In this exercise I search 9 crystals of three elements for a band gap of 1.81 eV, within 0.20 eV, calculating one candidate at a time with RS-DDH in the unnamed code. Before these calculations, I relaxed the crystal structures with a different method, r2SCAN.

Below is the mean atomic mass of all candidates, known before the search.

| candidate | mean atomic mass (u) |
|---|---|
| SrMgO2 (Cmcm) | 35.98 |
| NbGaO4 (C2/m) | 37.77 |
| Ag3AsO4 (R3c) | 57.82 |
| BaTiO3 (Amm2) | 46.64 |
| MgSnO3 (Cmcm) | 38.20 |
| MgGeO3 (Cmcm) | 28.99 |
| InCuO2 (R-3m) | 52.59 |
| CaTiO3 (R-3) | 27.19 |
| NbInO4 (P2/c) | 45.29 |

Earlier results for crystals of three elements show that those with a higher mean atomic mass mostly have a smaller band gap. I use this to choose the next candidate.

My first calculation is for MgGeO3, which gives 5.69 eV. This is too high, so I take a crystal with a higher mean atomic mass next: InCuO2, whose mean atomic mass is 52.59 u. It gives 2.03 eV. Too high. The next candidate should have a higher mean atomic mass, so I pick Ag3AsO4 (57.82 u), which gives 1.80 eV. Ag3AsO4 meets the target with 1.80 eV, after three runs.